**Which of the crystals that contain scandium has the wanted effective electron mass**

The target was an effective electron mass of 0.50 mₑ, within 0.07 mₑ. The candidates were 11 crystals that contain scandium. I calculated one at a time, with LDA in VASP 6.6.1. Below is what earlier calculations give for the band gap of each candidate.

| candidate | structure | band gap (eV) |
|---|---|---|
| Sc2TaNbO8 | P2 | 3.7 |
| YScGaInN4 | P2/m | 1.5 |
| YSc2InN4 | I4/mmm | 0.5 |
| Sc3Al2N5 | Immm | 0.3 |
| Mg2ScTaO6 | Fm-3m | 1.1 |
| ScNbSiGeO8 | I-4m2 | 3.2 |
| ScVPb2O6 | Amm2 | 1.8 |
| Y2Sc4AlInN8 | Fmmm | 0.5 |
| Y2Sc6AlInN10 | P1 | 0.4 |
| ScAlInN3 | C2/m | 2.1 |
| Sc3Ga2N5 | C2/m | 1.0 |

The choice follows a trend seen for crystals that contain scandium: where the band gap is larger, the effective electron mass is mostly larger too.

The first run was for ScVPb2O6. It gave an effective electron mass of 1.44 mₑ. That is too high, so I picked a crystal with a smaller band gap: Sc3Al2N5, at 0.3 eV. It gave 0.29 mₑ. That is too low, so I picked a crystal with a larger band gap: YSc2InN4, at 0.5 eV. It gave 0.29 mₑ. Too low. Next was Mg2ScTaO6, with a larger band gap of 1.1 eV. The result was 0.27 mₑ. Mg2ScTaO6 went the wrong way, despite the rule of thumb. Band gap clearly isn't the whole story. The search continued. Since the value fell short of the target, YScGaInN4 was chosen for its larger band gap of 1.5 eV. The result was 0.47 mₑ. That matches 0.50 mₑ within the tolerance. This is the one. It took five runs.